## Selection of crystals that contain zinc by elastic constant C11

The question was which of 11 crystals that contain zinc had an elastic constant C11 of 184.63 GPa, within 4.00 GPa. It was answered by MACE-MPA-0 calculations in MACE 0.3.16, one candidate after another.

Values of the mean nearest-neighbour distance were available from earlier calculations for all candidates. They are collected in the table below.

| candidate | structure | mean nearest-neighbour distance (Å) |
|---|---|---|
| Zn4TeSe2S | I-42m | 2.4429 |
| ZnCd4O5 | I4/m | 2.2488 |
| Zn2Hg2SeS3 | R3m | 2.4327 |
| Zn4CdS5 | R3m | 2.3727 |
| Zn4CdCoAu2 | R-3m | 2.6034 |
| V4ZnPbC2 | P-6m2 | 2.2439 |
| MgZnCd2Se2S2 | P3m1 | 2.4917 |
| Zn2CuO3 | I-4m2 | 1.9943 |
| Mg4ZnSe5 | I4/m | 2.7255 |
| YZn | CsCl type | 3.0968 |
| MgZn2Cu2O5 | R3m | 1.9791 |

Earlier results for crystals that contain zinc showed that those with a larger mean nearest-neighbour distance mostly had a lower elastic constant C11. This guided the choice of candidates.

MgZnCd2Se2S2 was taken as the first candidate. Its elastic constant C11 was 72.00 GPa. This was too low, so a crystal with a smaller mean nearest-neighbour distance came next: MgZn2Cu2O5, with a mean nearest-neighbour distance of 1.9791 Å. It gave 182.64 GPa. The search ended here, since this crystal was the one being looked for.